## Looking through crystals of space group R-3m for the right density

Among 13 crystals of space group R-3m, we looked for a crystal whose density came to 9.896 g/cm³, to within 0.200 g/cm³, running PBE in VASP for one candidate at a time. The table below gave the mean atomic mass of each candidate, known before the search started.

| candidate | mean atomic mass (u) |
|---|---|
| LiRhSb2 | 88.34 |
| AlB2P3 | 23.59 |
| Ge3Se2 | 75.17 |
| NaI | 74.95 |
| SrW | 135.73 |
| Zr3SiO | 63.55 |
| Be3CdS2 | 33.93 |
| MgIn2N2 | 56.39 |
| K2BrF | 44.27 |
| MnO2 | 28.98 |
| GaP2 | 43.89 |
| ScAl3 | 31.48 |
| Mg7Te | 37.22 |

Earlier work on crystals of space group R-3m had shown that a higher mean atomic mass mostly meant a higher density, so we chose accordingly.

First up was AlB2P3. Its density was 2.686 g/cm³.

With the result below the target, we chose SrW, which had a higher mean atomic mass at 135.73 u, and got 9.782 g/cm³.

This was the crystal we wanted, so we stopped there.